Our task is to find the pressure that brings the volume per atom of ReSeS (P6_3mc) to 17.674 Å³, within 0.050 Å³. Each trial is a calculation with rev-vdW-DF2, run in Quantum ESPRESSO. Not every setting can be computed. The runs are limited to 0, 1, 2, 3 and 4 GPa.

We start at 0 GPa. The result is 18.513 Å³. Here the result is too high. Since pressure lowers the volume per atom, we can tell where to look rather than guess. The next run uses 1 GPa, and it yields 18.153 Å³. A linear estimate from the last two runs puts the target at about 2.3 GPa. The closest setting we can use is 2 GPa, and it gives 17.850 Å³. Drawing a straight line through the last two results, we expect the target near 2.6 GPa. We run at 3 GPa, the closest setting available, and obtain 17.578 Å³. We have now tried 2 GPa and 3 GPa, which sit next to each other among the settings. Their results lie on either side of 17.674 Å³, but neither is close enough. The best we can report is 3 GPa, with 17.578 Å³. A straight line between the two points meets the target at roughly 2.6 GPa.

For reference, all of these runs are collected in the table that follows. They appear in the order in which they were carried out.

| pressure (GPa) | volume per atom (Å³) |
|---|---|
| 0 | 18.513 |
| 1 | 18.153 |
| 2 | 17.850 |
| 3 | 17.578 |